We determine the biaxial strain in the (001) plane at which GaAl3N4 (P-43m) has a volume per atom of 10.903 Å³. The tolerance is 0.020 Å³. Calculations use PET-OMAD-S as implemented in UPET 0.3.1. Calculations are available only at -2, -1, 0, +1 and +2 %.

We begin with -1 %, which gives 10.609 Å³. The current result is too low. It is known that stretching a crystal usually gives it more volume. This points to +1 %, which yields 10.810 Å³.

A linear estimate from the last two runs points to about +1.9 %. We run the closest available setting, +2 %. This yields 10.899 Å³. With this result inside the tolerance, the search stops.